# Pressure required for a given lattice parameter a of ZrTiS4 (P-3m1)

The pressure is sought at which ZrTiS4 (P-3m1) has a lattice parameter a of 3.526 Å, with a tolerance of 0.001 Å. Calculations with r2SCAN+D3(BJ) in the unnamed code decide the question. Runs can be performed at 0, 0.5, 1, 1.5 and 2 GPa, and at no other setting.

Starting at 0 GPa, the result is 3.549 Å. The setting 0.5 GPa is chosen next, since the value so far is too high and pressure usually shortens the lattice parameters. The calculation at 0.5 GPa gives 3.541 Å. A straight line through the last two runs reaches the target at about 1.44 GPa. The nearest available setting is 1.5 GPa, which gives 3.526 Å. The tolerance is met, and no further runs are needed. The search took three runs.